The Young's modulus of crystals that contain indium and the search for a target value

The question was which of 16 crystals that contain indium would reach a Young's modulus of 88.55 GPa, to within 9.00 GPa. To answer it, the Young's modulus was calculated for one candidate after another with PET-OMAD-S+D3(BJ), using UPET 0.3.1. From earlier calculations, the formation energy of every candidate was already known. These values are listed below.

```
candidate       structure  formation energy (eV/atom)
In6SbAs2P3           P31m                      -0.094
Al4InP5               R3m                      -0.424
Al3In2As5            Imm2                      -0.261
GaIn2Sb2As           Imm2                      -0.042
Al3In2As4P           Imm2                      -0.272
In6Sb2AsP3           P31m                      -0.056
GaInB2N4            P-42m                      -0.406
Al2In4B2Sb3As5         P1                       0.089
Al2In4B2Sb3As5         Pm                       0.081
Al3Ga2In5As10          Pm                      -0.208
In6SbAs3P2           P31m                      -0.104
Y2Sc4GaInN8            Pm                      -1.595
AlIn2As3             C222                      -0.197
Ga4In2AsP5             Cm                      -0.253
Ga2InSb3             P3m1                      -0.024
InPS4                 I-4                      -0.482
```

Among crystals that contain indium, a higher formation energy had mostly come with a lower Young's modulus in earlier results, so this trend was followed when picking candidates.

First, Al2In4B2Sb3As5 (P1) was calculated, giving a Young's modulus of 72.84 GPa.

Because the result was too low, the search turned to a lower formation energy. Ga2InSb3, with a formation energy of -0.024 eV/atom, gave 59.63 GPa.

Contrary to the rule of thumb, the result for Ga2InSb3 was further from the target. So the formation energy was not all that counted, and I carried on with the search. To bring the value up, a candidate with a lower formation energy was needed. The choice was Al3Ga2In5As10, at -0.208 eV/atom, and its result was 75.13 GPa.

A linear estimate from the last two results placed the target at a formation energy of about -0.367 eV/atom. The nearest candidate left was GaInB2N4 (-0.406 eV/atom), which gave 307.84 GPa.

To bring the value down, a candidate with a higher formation energy was needed. The choice was Ga4In2AsP5, at -0.253 eV/atom, and its result was 94.34 GPa.

Since this was close enough to 88.55 GPa, this crystal was the one looked for and the search ended after five runs.